## Searching films with (110) faces for a target surface energy

We calculate the surface energy of 14 films with (110) faces with PBE in VASP 6.6.1, one candidate at a time, until one comes within 0.08 J/m² of 1.53 J/m². Earlier calculations give the mean nearest-neighbour distance of all candidates, collected in the following table.

| candidate | crystal structure | film | mean nearest-neighbour distance (Å) |
|---|---|---|---|
| MnNi2Si(110) | Heusler | 6.0 Å | 2.411 |
| YAlSi(110) | Cmcm | 11.2 Å | 2.722 |
| Au(110) | bcc | 11.7 Å | 2.853 |
| NbN(110) | I4_1md | 6.2 Å | 2.134 |
| Zr5CN4(110) | I4/mmm | 4.6 Å | 2.219 |
| Pb2SeS(110) | P4/mmm | 9.2 Å | 2.948 |
| MnAlInCu(110) | P4mm | 6.3 Å | 2.625 |
| LiGaAg2(110) | Heusler | 6.8 Å | 2.727 |
| FeNi2Pt(110) | Pmmm | 8.5 Å | 2.514 |
| CoPt(110) | P4/mmm | 9.5 Å | 2.607 |
| ZrTiSi4(110) | F222 | 4.3 Å | 2.477 |
| ZnO(110) | zinc blende | 8.2 Å | 1.947 |
| CdTe(110) | zinc blende | 9.3 Å | 2.816 |
| YCu(110) | CsCl type | 14.8 Å | 2.894 |

For films with (110) faces, earlier calculations suggest that as mean nearest-neighbour distance rises, surface energy tends to fall. The choice of the next candidate follows this trend.

We start with YCu(110), which gives 1.05 J/m².

That is too low, so we move to a crystal with a smaller mean nearest-neighbour distance: YAlSi(110), at 2.722 Å. It gives 1.40 J/m².

A straight line through the last two results puts the target at a mean nearest-neighbour distance of about 2.658 Å. Of the candidates left, MnAlInCu(110) comes nearest with 2.625 Å, and it gives 0.95 J/m².

With MnAlInCu(110), the result moved away from the target. The mean nearest-neighbour distance is a useful guide here, but not a complete one. Since we fell short, the next choice is MnNi2Si(110), with a smaller mean nearest-neighbour distance of 2.411 Å. Its result is 1.50 J/m².

That matches 1.53 J/m² within the tolerance, so this crystal is the one, found after four runs.